Our goal is a band gap of 4.750 eV, within 0.100 eV, among 11 crystals of space group Cmm2. We run PBE0 in VASP on one candidate at a time. The crystal structures had been relaxed with PBE before these calculations. The following table gives the known mean atomic mass for each candidate.

```
candidate      mean atomic mass (u)
NaSc3HgSb2As2                    84
Zr2HfTiO8                        45
TaAg3Te2S2                      103
TaCu3Te2S2                       86
ZrHfTi2O8                        41
In8Te6SeS                       112
Zr2SiGeO8                        34
ZrHfSi2O8                        38
Zr2HfSiO8                        43
Hf2GeSnO8                        56
ZrHfSn2O8                        53
```

Among crystals of space group Cmm2, a higher mean atomic mass mostly goes with a smaller band gap, according to earlier results. That helps us decide which candidate to try.

First we calculate TaCu3Te2S2 and get 2.722 eV. To bring the result up, we choose ZrHfSn2O8, whose mean atomic mass of 53 u is lower. Its result is 4.854 eV. A straight line through the last two results puts the target at a mean atomic mass of about 55 u. Among the remaining candidates, Hf2GeSnO8 comes nearest (56 u), and it gives 4.740 eV. This crystal meets the target of 4.750 eV within the tolerance, so we stop after three runs.